The strain along [100] under uniaxial stress is varied until the band gap of HgO (Pnma) comes to 1.03 eV, within 0.01 eV. The runs use LDA in Quantum ESPRESSO 7.5. The structures were relaxed with a different method, r2SCAN+D3(BJ), before these calculations. Only -1.5, -0.75, 0, +0.75 and +1.5 % are possible as settings for the runs.

The search starts at 0 %. The result is 1.05 eV. Too high so far. To learn the direction, a second run is made at +1.5 %, giving 0.99 eV.

Drawing a straight line through the last two results puts the target near +0.50 %. The next run is at +0.75 %, the nearest setting available, and gives 1.03 eV. This is within the tolerance, and the search ends after three runs.